# Which of the crystals that contain arsenic has the wanted effective hole mass

To find which of 13 crystals that contain arsenic comes within 0.02 mₑ of an effective hole mass of 0.10 mₑ, I ran PBEsol in Quantum ESPRESSO for one candidate at a time.

Earlier calculations already give the band gap of every candidate. They are listed below.

```
candidate    structure  band gap (eV)
AlGa3Sb2As2      P-4m2            0.3
AlGa5As4P2          R3            0.8
PbSbAsO6          P312            1.9
Al3GaInAs5        Imm2            0.9
B3AsP2           I-4m2            1.0
Na2SnAs2S6         P-3            0.9
GaIn4AsP4           Cm            0.4
Al3SbAs2         I-4m2            1.1
Al6AsP5          P-4m2            1.3
Ga7AsP6             Cm            1.4
AlAgAs2P2           C2            0.9
AlIn2AsP2         Imm2            1.0
Ga2In3AsP4        Imm2            0.5
```

In earlier results for crystals that contain arsenic, the effective hole mass was mostly larger where the band gap was larger. I took this as the guide for the search.

First candidate: PbSbAsO6, giving 0.64 mₑ.

That is too high, so the next candidate has a smaller band gap: Al3SbAs2, at 1.1 eV. It gives 0.21 mₑ.

Above the target. Al3GaInAs5 has a smaller band gap, 0.9 eV, and gives 0.16 mₑ.

The linear estimate from the last two results is a band gap of about 0.7 eV. The closest remaining candidate is AlGa5As4P2, at 0.8 eV, giving 0.18 mₑ.

Against the rule of thumb, AlGa5As4P2 moved the value away from the target. The band gap evidently does not decide alone. I continued from there. Since the value is too high, the next choice is Ga2In3AsP4, whose band gap is smaller at 0.5 eV. The result is 0.12 mₑ.

So this crystal is the one that was wanted, and no further candidates need to be checked.